Runs with LDA in CP2K 2026.2 are made on 12 point defects in crystals that contain sulfur, one candidate at a time, to find one with a change in volume per atom of 1.61 % to within 0.20 %. The distance to the site's neighbours of each candidate is known from earlier calculations:

```
candidate   crystal structure                      defect  mean distance to neighbours (Å)
SnTeS                    P3m1                    8.33% Ga                            2.838
ZnCu2GeS4              Pmn2_1  Si-doped, cell of 32 atoms                            2.144
ZrSnS4                   P2/m  Te-doped, cell of 24 atoms                            2.911
Al4TeSeS2                P3m1  Zn-doped, cell of 32 atoms                            2.393
MoSeS                   P-6m2                     12.5% P                            2.414
GeSnSeS                   R3m                     14.3% P                            2.697
SiS2                CdI2 type  In-doped, cell of 27 atoms                            2.507
Mo4Te2SeS5               P3m1                      25% Bi                            2.700
Ti2Se3S                  P3m1  As-doped, cell of 24 atoms                            2.530
Zn3Hg3Te5S               P3m1                    11.1% Cu                            2.549
GeSeS                   P-3m1                    12.5% In                            2.638
CuInS2                  P-4m2                      25% Zn                            2.322
```

Previous results suggest that, for point defects in crystals that contain sulfur, the change in volume per atom is mostly larger where the distance to the site's neighbours is larger. Candidates are picked with this in mind.

We begin with Zn-doped Al4TeSeS2. Its change in volume per atom is calculated as -1.76 %.

As the result is below the target, the next candidate should have a larger distance to the site's neighbours. GeSeS with 12.5% In, at 2.638 Å, comes out at 1.62 %.

That matches the target of 1.61 %. Search closed after two runs.